The task is to find, among 14 crystals that contain arsenic, one whose minimum direct gap equals 1.16 eV within 0.06 eV. Calculations with LDA in GPAW are done one candidate at a time. Before these calculations, all structures were relaxed with r2SCAN. We already know the mean atomic mass of all candidates. It is listed below.

| candidate | mean atomic mass (u) |
|---|---|
| Tl3AsSe3 (R3m) | 132.14 |
| Ag3AsO3 (R3c) | 63.79 |
| AlGa2AsP2 (P3m1) | 50.55 |
| Sc3AgAs2Te2 (P-4m2) | 80.97 |
| Al8SbAs7 (Pm) | 53.88 |
| RbAsF6 (R-3) | 34.30 |
| AlInAsP (Pmn2_1) | 61.92 |
| Al3InAs2P2 (Pm) | 50.94 |
| Al2AsP (R3m) | 39.96 |
| CdSiAsP (I2_12_12_1) | 61.60 |
| SrCa2As2 (P-3m1) | 63.52 |
| Mg2Sb3AsO12 (Cmm2) | 37.82 |
| BAs (R-3m) | 42.87 |
| Al3Ga2InAs6 (Pm) | 65.40 |

For crystals that contain arsenic, earlier results indicate that the mean atomic mass and the minimum direct gap tend to move in opposite directions. This informs which candidate to try.

The first candidate is BAs. Its minimum direct gap comes out as 1.92 eV.

The value is too high. A higher mean atomic mass is called for, so CdSiAsP comes next (61.60 u). The result is 1.04 eV.

Too low. We move to a lower mean atomic mass and select Al3InAs2P2, with 50.94 u. There the value is 1.44 eV.

Too high. We move to a higher mean atomic mass and select Al8SbAs7, with 53.88 u. There the value is 1.12 eV.

This crystal meets the requirement, and the search ends.